**Searching among crystals of four elements for a target band gap**

Calculations with HSEsol in VASP 6.6.1 are used, one candidate at a time, to find which of 13 crystals of four elements has a band gap of 4.3 eV to within 0.3 eV. Relaxed structures were taken from a prior step with PBEsol. Already known for all candidates, the mean atomic mass is collected in the table below.

| candidate | structure | mean atomic mass (u) |
|---|---|---|
| Sr2ZrTiO6 | Amm2 | 41.0 |
| AlGaB2N4 | P3m1 | 21.8 |
| Ca2MgP2O8 | R-3m | 22.6 |
| GaIn2Sb2N | P3m1 | 92.8 |
| AlInCu2O4 | C2/m | 41.6 |
| Sc2GaBiO6 | Cm | 46.5 |
| Zn2GaIn3Te8 | C2 | 111.8 |
| LaTiAgO4 | I4mm | 51.2 |
| YAgSO | Pmm2 | 61.2 |
| YScSi2O7 | C2 | 27.5 |
| NbCr2AlSe6 | R3 | 69.8 |
| AlGa3P3N | R3m | 42.9 |
| VPb2BiO6 | Amm2 | 77.0 |

Within crystals of four elements, earlier results show that the band gap is mostly smaller where the mean atomic mass is higher. This tendency guides the selection.

With YAgSO as the first candidate, the result is 1.6 eV. Since the value is too low, a crystal with a lower mean atomic mass is chosen next. This is YScSi2O7, with 27.5 u, and it gives 6.7 eV. Linear estimation from the last two results gives a mean atomic mass of about 43.4 u. Of the remaining crystals, AlGa3P3N, at 42.9 u, lies nearest, and it yields 0.8 eV. The last two results, joined by a straight line, point to a mean atomic mass of about 33.8 u. With 41.0 u, Sr2ZrTiO6 comes closest of the remaining candidates. Its result is 4.3 eV. This crystal is therefore the one that was sought.